Among 13 crystals that contain yttrium, which one has a formation energy of −1.36 eV/atom (within 0.10 eV/atom)? We compute candidates singly with PBEsol in the unnamed plane-wave code.

The table below lists the mean nearest-neighbour distance for each candidate, taken from earlier calculations.

```
candidate,structure,mean nearest-neighbour distance (Å)
YGaO3,R32,2.06
Y5GaN6,P-6m2,2.25
YSc3Cu4,Im-3m,2.83
Y2Al3SiSn,Cm,2.73
Y2Si2Se7,C2/m,2.37
LaYSiGeO7,P1,1.80
Y2Sc2InN5,C2/m,2.27
SmYO2F2,R3m,2.31
Y2ScInN4,R3m,2.33
YPt2SnP,P4/nmm,2.63
GdY3Sc4O12,Pm,2.11
YSc3Pt4Bi4,P-43m,2.80
YSc3AlN5,I4mm,2.12
```

To choose candidates, we use a trend from earlier results: among crystals that contain yttrium, a larger mean nearest-neighbour distance mostly comes with a higher formation energy.

A first calculation for YSc3Pt4Bi4 yields −0.98 eV/atom. We need a smaller mean nearest-neighbour distance and take YPt2SnP, with 2.63 Å. It returns −0.89 eV/atom. With YPt2SnP, the value moves the wrong way, which shows that the mean nearest-neighbour distance is not the only factor. We keep searching. We need a smaller mean nearest-neighbour distance and take Y2Si2Se7, with 2.37 Å. It returns −0.89 eV/atom. That is too high, so we take a crystal with a smaller mean nearest-neighbour distance: Y2Sc2InN5, with 2.27 Å. It gives −1.48 eV/atom. Fitting a straight line to the last two results places the target at a mean nearest-neighbour distance of about 2.29 Å. SmYO2F2, at 2.31 Å, is the closest of those left, and its result is −3.73 eV/atom. SmYO2F2 goes against the rule of thumb and moves away from the target. The mean nearest-neighbour distance alone does not decide, and we go on. We need a larger mean nearest-neighbour distance and take Y2ScInN4, with 2.33 Å. It returns −1.36 eV/atom. That matches the target −1.36 eV/atom within the tolerance, and the search stops at this crystal after six runs.